## Search for a target transverse speed of sound among crystals that contain aluminium

The question is which of 10 crystals that contain aluminium has a transverse speed of sound of 4.35 km/s, within 0.08 km/s. The transverse speed of sound is calculated with MACE-MPA-0 in MACE 0.3.16, one candidate at a time.

Each candidate's mean atomic mass, which is known in advance, appears in the following table.

| candidate | structure | mean atomic mass (u) |
|---|---|---|
| Ta3NbAl4O16 | Immm | 42 |
| La4AlGa3O12 | R-3 | 49 |
| Sr2MnAlO5F | Pmmm | 36 |
| AlIn3P3N | P3m1 | 60 |
| Al2GaAsP2 | Cm | 43 |
| AlNiCuRu | P4mm | 63 |
| Al3In3WO12 | R3 | 42 |
| Ti3NbAl12 | Im-3m | 35 |
| AlGa7As7P | Cm | 67 |
| Al2AgAu | Pm | 90 |

Among crystals that contain aluminium, a higher mean atomic mass has in earlier results mostly gone with a lower transverse speed of sound, which served as a guide in choosing the next candidate. For La4AlGa3O12, the first crystal calculated, the transverse speed of sound is 3.52 km/s. The value being too low, the search turns to Sr2MnAlO5F, which has a lower mean atomic mass (36 u). Its calculated value is 4.33 km/s. Its result meets the target of 4.35 km/s within the tolerance, which identifies it as the crystal sought.